At which pressure does the lattice parameter a of ZrTi2Si2Ge (Cmmm) equal 3.6899 Å, within 0.0050 Å? Calculations with PBEsol in GPAW settle it. The search is limited to 0, 5, 10 and 15 GPa. Runs cannot be made at any other setting.

The first run is at 0 GPa. It gives 3.7244 Å. The value so far is too high. It is known that pressure usually shortens the lattice parameters. The next setting is therefore 10 GPa. It gives 3.6603 Å. The last two runs define a straight line. It meets the target near 5.4 GPa. The run is made at 5 GPa, the nearest setting, and gives 3.6907 Å. The run at 5 GPa gives 3.6907 Å. That meets the target of 3.6899 Å. The search took three runs.